We look for a crystal among 12 films with (010) faces whose ionisation energy is 5.9 eV, to within 0.1 eV. Each candidate is calculated separately with PBEsol, using GPAW 26.7.0.

Previous calculations provide the mean nearest-neighbour distance of all candidates, and we summarise them in the table that follows.

\begin{tabular}{lrrr}
\hline
candidate & crystal structure & film & mean nearest-neighbour distance (Å) \\
\hline
AlGa2In2As5(010) & Cm & 4.1 Å & 2.45 \\
Ge2SnSe3(010) & Cm & 4.0 Å & 2.59 \\
LiAg2Br3(010) & Cmmm & 8.4 Å & 2.76 \\
Ta2O5(010) & Cmmm & 13.0 Å & 1.93 \\
Ge4TeSeS2(010) & Cm & 9.9 Å & 2.48 \\
Al3GaS6(010) & Cm & 3.6 Å & 2.22 \\
GaAlAs2(010) & Pmc2\_1 & 6.9 Å & 2.42 \\
Ga4InSb2As3(010) & Cm & 4.2 Å & 2.48 \\
V2O5(010) & Pmmn & 11.5 Å & 1.69 \\
Cd5HgTe3Se3(010) & Cm & 13.4 Å & 2.65 \\
Na2SO4(010) & Fddd & 9.8 Å & 1.73 \\
MgZn3O4(010) & Amm2 & 7.8 Å & 1.88 \\
\hline
\end{tabular}

Previous results for films with (010) faces suggest a rule we can use here: a larger mean nearest-neighbour distance mostly comes with a lower ionisation energy. We pick candidates accordingly.

The first calculation, for Ge2SnSe3(010), gives 4.9 eV.

We are below the target and go to a smaller mean nearest-neighbour distance: the calculation for MgZn3O4(010), with a mean nearest-neighbour distance of 1.88 Å, yields 5.9 eV.

The search is complete: this is the crystal we were after, found after two runs.